Consider TiRu (CsCl type). Calculations with PBEsol in the unnamed code are used to find the biaxial strain in the (110) plane at which its strain normal to the plane equals 0.7 %, to within 0.1 %. The setting cannot be varied freely here, because results can be obtained at -1.6, -0.8, +0.8 and +1.6 % and at no other values.

Starting at +0.8 %, we find −0.7 %.

At this stage the value is too low. It is known that a crystal that is stretched in a plane usually gets thinner across it, and so the setting −0.8 % should bring the value closer to the target. The run gives 0.7 %.

Since this is close enough to the target of 0.7 %, no further runs are needed.